Which of 11 potassium-doped crystals has a maximum gap near the Fermi level of 1.045 eV, within 0.200 eV? The maximum gap near the Fermi level is calculated for one candidate at a time with PBEsol in Quantum ESPRESSO 7.5. Values of the distance to the site's neighbours, known from earlier calculations, are listed for all candidates below.

```
candidate,crystal structure,defect,mean distance to neighbours (Å)
Na4LiF5,R-3m,"K-doped, cell of 30 atoms",2.47
BaAlBO3F2,P-62c,"K-doped, cell of 48 atoms",2.95
CsRb3H4,Pm-3m,"K-doped, cell of 32 atoms",2.85
Rb2PdCl6,Fm-3m,"K-doped, cell of 36 atoms",3.45
Rb2Zr3OF12,R-3m,"K-doped, cell of 36 atoms",2.79
CsRbNiF6,F-43m,"K-doped, cell of 36 atoms",3.05
Li2O,antifluorite,"K-doped, cell of 48 atoms",2.33
RbH,rock salt,"K-doped, cell of 54 atoms",2.89
NaAsF6,R-3,"K-doped, cell of 32 atoms",2.58
BaZrO3,cubic perovskite,"K-doped, cell of 35 atoms",3.02
TiO2,I4_1/amd,"K-doped, cell of 30 atoms",2.56
```

Previous calculations on potassium-doped crystals show that a smaller maximum gap near the Fermi level is mostly found together with a larger distance to the site's neighbours. The next candidate is chosen with this in mind. The first result, for K-doped Rb2Zr3OF12, is 5.708 eV. The last value being too high, K-doped Rb2PdCl6 follows, with a larger distance to the site's neighbours of 3.45 Å. It returns 1.149 eV. This is the crystal that was sought, and the search ends here.